Among 11 crystals that contain lead, we seek one with a band gap of 3.416 eV ± 0.100 eV, computing candidates in turn with r2SCAN using GPAW 26.7.0. Earlier calculations give the formation energy of each candidate:

| candidate | formation energy (eV/atom) |
|---|---|
| ZnPbSeS (P6_3mc) | -0.678 |
| HfTiPb2O6 (P4mm) | -2.637 |
| ScTaPb2O6 (P4/mmm) | -2.542 |
| Na2PbO2 (C2/c) | -1.305 |
| ZnPbS2 (P3m1) | -0.675 |
| Cd2Pb3TeSe4 (Cm) | -0.597 |
| Ba3Ge2Pb7 (C2/m) | -0.431 |
| Cu2HgPbSeS3 (Cc) | -0.305 |
| Si3Ge5SnPb (P1) | 0.088 |
| Ba3Ge7Pb2 (C2/m) | -0.246 |
| Ba3Ta2PbO9 (P6_3/mmc) | -2.933 |

Guided by earlier results, in which crystals that contain lead with a higher formation energy mostly show a smaller band gap, the search proceeds accordingly.

We start with Cu2HgPbSeS3, whose band gap comes out as 0.000 eV. Since the value lies below the target, we turn to Ba3Ta2PbO9, whose formation energy is lower at -2.933 eV/atom. It gives 3.347 eV. After two runs, Ba3Ta2PbO9 gives 3.347 eV and meets the target.